Minimum direct gap of SiGe (zinc blende) as a function of thickness of a hydrogen-capped film with (110) faces

Question: at which thickness of a hydrogen-capped film with (110) faces does the minimum direct gap of SiGe (zinc blende) reach 0.982 eV, within 0.030 eV? We answer this with PBEsol calculations in VASP. Runs can be done at 5.9, 7.9, 9.8 and 11.8 Å and nowhere else. Any answer has to come from one of these settings.

The first run, at 7.9 Å, gives 1.143 eV. The result lies above the target. A second run at 5.9 Å should show the direction. It gives 1.440 eV. That step moved away from the target. Going the other way, we try 9.8 Å. This gives 0.978 eV. That is close enough to 0.982 eV. We stop after three runs.